### Which of the crystals with the rock-salt structure has the wanted volume per atom

Among 12 crystals with the rock-salt structure, I searched for one with a volume per atom of 15.62 Å³, to within 0.60 Å³, calculating candidates one by one with LDA in CP2K 2026.2. Each candidate is listed with its mean atomic mass, known beforehand.

\begin{tabular}{lr}
\hline
candidate & mean atomic mass (u) \\
\hline
CdTe & 120.0 \\
CdSe & 95.7 \\
CuTe & 95.6 \\
SiGe & 50.4 \\
ZnSe & 72.2 \\
CsH & 67.0 \\
NaI & 74.9 \\
CaO & 28.0 \\
TiSi & 38.0 \\
HgSe & 139.8 \\
LaSe & 108.9 \\
CdS & 72.2 \\
\hline
\end{tabular}

For crystals with the rock-salt structure, earlier results suggest that the volume per atom is mostly larger when the mean atomic mass is higher. I pick the next candidate with this in mind. I start with HgSe, which gives 22.28 Å³. The result is too high. Next is CdSe, whose mean atomic mass is lower at 95.7 u, and it gives 21.90 Å³. Too high, so I move to a lower mean atomic mass and pick CsH (67.0 u). The result is 30.80 Å³. CsH did not behave as the rule of thumb predicts and moved the value away from the target. I conclude that the mean atomic mass is not everything and continue. To bring the value down I go to a lower mean atomic mass: CaO at 28.0 u gives 13.24 Å³. The last two results define a straight line that reaches the target at a mean atomic mass of about 33.3 u. Of the candidates not yet calculated, TiSi (38.0 u) is closest, and its result is 15.53 Å³. This crystal meets the target within the tolerance, and I stopped after five runs.